# Tuning the density of ZnCdW2O8 (P2) by pressure

At which pressure the density of ZnCdW2O8 (P2) reaches 8.432 g/cm³, within 0.050 g/cm³, is determined below by a series of PET-OMat-S calculations in UPET. The available runs are restricted to the settings 0, 5, 10 and 20 GPa.

The first run, at 0 GPa, gives 7.493 g/cm³. As the current value is too low and pressure raises the density, the search moves to 10 GPa. The result there is 8.022 g/cm³. A linear estimate from the last two runs places the target near 17.8 GPa. The closest setting available, 20 GPa, yields 8.445 g/cm³. This lies within the tolerance, and the search is complete after three runs.